Worked solution: a target volume per atom among crystals that contain boron

Question: which of these 13 crystals that contain boron reaches a volume per atom of 11.056 Å³, within 0.500 Å³? I answer it by calculating candidates one by one with optB88-vdW in VASP.

For every candidate the mean atomic mass is known beforehand:

| candidate | mean atomic mass (u) |
|---|---|
| Al2BP3 (Imm2) | 26.28 |
| InBN2 (R3m) | 38.41 |
| B4PN3 (P-43m) | 14.53 |
| BN (wurtzite) | 12.41 |
| BSe (R-3m) | 44.89 |
| Mo3B2C (Amm2) | 53.58 |
| GaBAsN (Amm2) | 42.37 |
| AlBAsN (Amm2) | 31.68 |
| LaAu2B2 (I4/mmm) | 110.89 |
| InBAsN (Amm2) | 53.64 |
| BTe (R-3m) | 69.20 |
| NbB2 (P6/mmm) | 38.18 |
| CaB2C2 (I4/mcm) | 17.14 |

I choose using a trend from earlier results for crystals that contain boron: where the mean atomic mass is higher, the volume per atom is mostly larger as well.

First I calculate NbB2: 9.326 Å³.

The result is below the target. Next I try BSe, whose mean atomic mass is higher (44.89 u), and obtain 16.608 Å³.

I draw a straight line through the last two results. It meets the target at a mean atomic mass near 39.77 u, so I take InBN2, with 38.41 u, and get 10.732 Å³.

The result is within the tolerance, so this is the crystal I wanted.